In this section I look among 12 crystals of space group R3 that contain oxygen for one whose band gap is 3.2 eV, to within 0.1 eV. Each candidate was calculated in turn with HSE06, using VASP. The crystal structures used here had previously been relaxed with LDA.

The candidates and their known mean atomic masses are as follows.

```json
[
  {"candidate": "ScAlGaInO6", "mean atomic mass (u)": 35.2},
  {"candidate": "Sc2TiZnO6", "mean atomic mass (u)": 29.9},
  {"candidate": "MgZnSn2O6", "mean atomic mass (u)": 42.3},
  {"candidate": "SrSc2TiO6", "mean atomic mass (u)": 32.1},
  {"candidate": "ScAlGa2O6", "mean atomic mass (u)": 30.7},
  {"candidate": "SnPbBi2O6", "mean atomic mass (u)": 84.0},
  {"candidate": "YSc2AlO6", "mean atomic mass (u)": 30.2},
  {"candidate": "ScIn3O6", "mean atomic mass (u)": 48.5},
  {"candidate": "ScGaIn2O6", "mean atomic mass (u)": 44.0},
  {"candidate": "MgZnSi2O6", "mean atomic mass (u)": 24.2},
  {"candidate": "Sc2TiGeO6", "mean atomic mass (u)": 30.6},
  {"candidate": "ScAl2GaO6", "mean atomic mass (u)": 26.5}
]
```

My choice is guided by earlier results for crystals of space group R3 that contain oxygen, in which those with a higher mean atomic mass mostly show a smaller band gap.

The search starts with MgZnSn2O6. Its band gap is 3.9 eV. As the value is too high, I went on to ScIn3O6, whose mean atomic mass of 48.5 u is higher. The calculation gives 3.9 eV. The result is above the target. Moving to a higher mean atomic mass, I took SnPbBi2O6, at 84.0 u, which gives 3.2 eV. This is the crystal I was looking for, so the search ends here, after three runs.